Finding the pressure that gives PbTiO3 (P4mm) the wanted elastic constant C13

For PbTiO3 (P4mm), we search for the pressure that gives an elastic constant C13 of 183.03 GPa, with a tolerance of 5.00 GPa. The calculations use PBEsol in VASP. You can pick from 0, 5, 10 and 20 GPa, and no other settings are possible for the runs.

The first setting is 0 GPa, which gives 75.06 GPa.
The first run, at the outermost setting, gave a value that is too low. With that, the search can only move in one direction. Next comes 5 GPa, with a result of 106.76 GPa.
A linear estimate from the last two runs points to about 17.0 GPa. We take 20 GPa, the closest available setting, and get 182.01 GPa.
This is within the tolerance of the target, so the search stops here.